Search for the pressure at which Mg2Sn (Fm-3m) reaches a target shortest interatomic distance

Which pressure gives Mg2Sn (Fm-3m) a shortest interatomic distance of 2.72 Å, within 0.02 Å? This is determined with PBEsol in the unnamed code. Calculations can be run at -2, 0, 0.9, 2.1, 4.5, 9, 15, 22.5 and 30 GPa only.

The first run, at 22.5 GPa, gives 2.66 Å.

The value so far is too low. Since pressure usually brings the atoms closer together, the next run uses 15 GPa, which gives 2.72 Å.

The result is within the tolerance, and the search stops.